The aim is to find which of 11 crystals of three elements has a formation energy of -0.438 eV/atom within 0.080 eV/atom. Calculations with MACE-MPA-0 in MACE treat the candidates one after the other.

Earlier calculations provide the mean nearest-neighbour distance of each candidate, listed in the following table.

```
candidate          mean nearest-neighbour distance (Å)
Pd2RhIr (C2/m)                                   2.740
CdAuSn (P6_3/mmc)                                2.964
HfWSi4 (P2/c)                                    2.560
TaSi2C3 (P3m1)                                   1.951
FeCoNi2 (F-43m)                                  2.451
Nb2SnO6 (R3)                                     1.971
TaNbC2 (R-3m)                                    2.238
Ni3Cu3Sn2 (Amm2)                                 2.572
Ga2CO (P3m1)                                     1.978
In2PO5 (P-1)                                     1.785
AlGa8Ni6 (R-3)                                   2.444
```

For crystals of three elements, a larger mean nearest-neighbour distance mostly goes with a higher formation energy in earlier results. We use this trend to choose the next candidate.

For FeCoNi2, the first candidate, the calculation gives 0.045 eV/atom. This is too high, so we turn to a crystal with a smaller mean nearest-neighbour distance: TaNbC2, with a mean nearest-neighbour distance of 2.238 Å, gives -0.594 eV/atom. To bring the value up, we move to AlGa8Ni6, which has a larger mean nearest-neighbour distance (2.444 Å). Its result is -0.435 eV/atom. This crystal is therefore the one we look for, and the search ends.